Progress on screening films with (100) faces by density of states near the Fermi level

Which of these 15 films with (100) faces has a density of states near the Fermi level of 0.655 states/eV per atom, within 0.030 states/eV per atom? We calculate the density of states near the Fermi level one candidate at a time with PBEsol in the unnamed plane-wave code.

Earlier calculations already give the mean nearest-neighbour distance of each candidate, listed below.

| candidate | crystal structure | film | mean nearest-neighbour distance (Å) |
|---|---|---|---|
| Zr3Hf2N5(100) | C2/m | 18.5 Å | 2.1870 |
| PdPtGe2(100) | Pmn2_1 | 7.3 Å | 2.4606 |
| ThBi2(100) | P4/nmm | 11.3 Å | 3.1796 |
| Ti2MoGe2(100) | P4/mbm | 13.2 Å | 2.5478 |
| BaPdSiGe2(100) | I4mm | 4.5 Å | 2.6333 |
| TiSi(100) | Pnma | 9.7 Å | 2.4420 |
| CuAsS(100) | Pnma | 22.5 Å | 2.2486 |
| NiPtMo(100) | Imm2 | 6.7 Å | 2.5294 |
| TiNiSi(100) | Pnma | 12.2 Å | 2.3599 |
| ZrTi5N6(100) | C2/m | 19.2 Å | 2.0819 |
| CuAuSn8(100) | C222 | 9.7 Å | 2.6967 |
| LaPrMn2As2(100) | – | 8 Å, Pr at the surface | 2.5078 |
| Ni4PdSi2Ge(100) | – | 9 Å, Pd at the surface | 2.2995 |
| CoCu4(100) | C2/m | 14.6 Å | 2.4621 |
| Ni3Sn2(100) | Pnma | 10.6 Å | 2.5061 |

For films with (100) faces, past results suggest that a higher density of states near the Fermi level usually comes with a larger mean nearest-neighbour distance. We pick candidates with that in mind.

The search opens with ZrTi5N6(100). Its density of states near the Fermi level is 0.434 states/eV per atom.

Since we fell short, the next candidate is Zr3Hf2N5(100), whose mean nearest-neighbour distance is larger at 2.1870 Å. It comes out at 0.350 states/eV per atom.

The result for Zr3Hf2N5(100) moved away from the target, against the rule of thumb, so the mean nearest-neighbour distance is not all that matters. We carry on with the search. To bring the value up to the target, we chose a crystal with a larger mean nearest-neighbour distance, namely TiNiSi(100) at 2.3599 Å. The result is 0.557 states/eV per atom.

From the last two points, a straight line suggests a mean nearest-neighbour distance of about 2.4418 Å. We picked TiSi(100), the closest remaining candidate at 2.4420 Å, and got 0.560 states/eV per atom.

The value is too low, so we went for Ni3Sn2(100), which has a larger mean nearest-neighbour distance of 2.5061 Å. It gives 0.664 states/eV per atom.

This is the one we were looking for, found after five runs.